### Mean nearest-neighbour distance of Ge2Pb (P-6m2) against share of Ge replaced by Si, aiming for a target value

Aim: find the share of Ge replaced by Si at which Ge2Pb (P-6m2) has a mean nearest-neighbour distance of 2.5856 Å, within 0.0060 Å. The runs use PET-OMat-S in UPET. We can run at 0, 12.5, 62.5, 75 and 100 % and at no other settings.

The first run, at 0 %, gives 2.6034 Å. As the opening run used the end-most setting and the result was too high, the search can only go one way from here. 12.5 % gave 2.5857 Å. That is within the tolerance of the target, so the search stops here after two runs.